The question here is which of 8 crystals that contain samarium has a degree of spin polarisation near the Fermi level of 94.9 %, within 0.8 %. The degree of spin polarisation near the Fermi level is calculated with PBE in FLEUR MaX-R8.1, one candidate at a time. The crystal structures had been relaxed beforehand with PBEsol.

The candidates and their known mean atomic mass are these:

```
candidate,mean atomic mass (u)
SmFe2Pb2 (I4/mmm),135.3
KSmO2 (P6_3/mmc),55.4
SmNi2Si3 (P6/mmm),58.7
LaSm (CsCl type),144.6
LaSmSb2Te2 (P4mm),131.3
LaSm (R-3m),144.6
SmCuSn (P6_3mc),110.9
LaSm (P4/mmm),144.6
```

In earlier results for crystals that contain samarium, the mean atomic mass and the degree of spin polarisation near the Fermi level mostly move in opposite directions, those with a higher mean atomic mass having a lower degree of spin polarisation near the Fermi level. We follow this trend in choosing. We begin with LaSmSb2Te2, which gives 81.9 %. The result is too low. Following the rule of thumb, we pick SmNi2Si3, which has a lower mean atomic mass of 58.7 u, and obtain 78.1 %. The result for SmNi2Si3 moved away from the target, against the rule of thumb, so the mean atomic mass is evidently not all that matters. Being below the target, this points to a lower mean atomic mass, so we try KSmO2 at 55.4 u. It yields 94.6 %. It matches the target of 94.9 %, and the search stops with this crystal.